# Selecting from crystals that contain lutetium by mean nearest-neighbour distance

We search among 9 crystals that contain lutetium for one with a mean nearest-neighbour distance of 2.2745 Å within 0.0300 Å, computing one candidate after the other with PBEsol in VASP 6.6.1. The candidates and their known mean atomic masses:

<table>
<tr><th>candidate</th><th>structure</th><th>mean atomic mass (u)</th></tr>
<tr><td>LuNbMo4</td><td>F-43m</td><td>109</td></tr>
<tr><td>LuMn6Sn6</td><td>P6/mmm</td><td>94</td></tr>
<tr><td>LuAlO3</td><td>P6_3/mmc</td><td>50</td></tr>
<tr><td>LuAlO3</td><td>Imma</td><td>50</td></tr>
<tr><td>LuYAl2O6</td><td>R3</td><td>41</td></tr>
<tr><td>LuSiO</td><td>R-3m</td><td>73</td></tr>
<tr><td>LuNi2Si2</td><td>I4/mmm</td><td>70</td></tr>
<tr><td>CsLuScAsC</td><td>P4mm</td><td>88</td></tr>
<tr><td>LuScBiP</td><td>P2_1/m</td><td>115</td></tr>
</table>

Earlier results for crystals that contain lutetium show that those with a higher mean atomic mass mostly have a larger mean nearest-neighbour distance. We use this to guide the choice. LuAlO3 (P6_3/mmc) comes first. Its mean nearest-neighbour distance is 1.9276 Å. Too low, so we turn to a higher mean atomic mass and pick LuSiO (73 u). The result is 2.2566 Å. That matches the target 2.2745 Å within the tolerance, and the search stops at this crystal after two runs.